Among 11 crystals of 5 elements, one is sought whose band gap equals 4.9 eV to within 0.2 eV. Candidates are calculated one by one with HSEsol in the unnamed plane-wave code. All structures had been relaxed with PBE before these calculations.

For all candidates, the mean atomic mass is known in advance. The values are as follows.

| candidate | mean atomic mass (u) |
|---|---|
| YScAl3GaN6 (C2) | 30.7 |
| ScAl2Ga2InN6 (Cm) | 36.4 |
| AlGaIn3P3N2 (Cm) | 56.2 |
| BaSrTiRuO6 (F-43m) | 47.0 |
| ScAlGa2In4N8 (C2) | 48.9 |
| LiGaInCuO4 (P3m1) | 39.9 |
| Al2Ga2SiGeO10 (P1) | 28.4 |
| Al4Ga4SiGe3O20 (P1) | 29.8 |
| SrMgNb2Pb2O9 (P-3m1) | 57.1 |
| BaSrRuPbO6 (I-4) | 62.9 |
| GaIn2B3P3N3 (P31m) | 38.9 |

The choice is guided by earlier results for crystals of 5 elements. In these, a higher mean atomic mass mostly accompanies a smaller band gap.

The search starts with ScAlGa2In4N8, which gives 2.1 eV.

This is too low, so a crystal with a lower mean atomic mass is next: YScAl3GaN6, with 30.7 u. It gives 2.9 eV.

To raise the value, a candidate with a lower mean atomic mass is taken: Al2Ga2SiGeO10, at 28.4 u. The result is 5.0 eV.

The target was 4.9 eV. This crystal meets it within the tolerance, so the search stops here.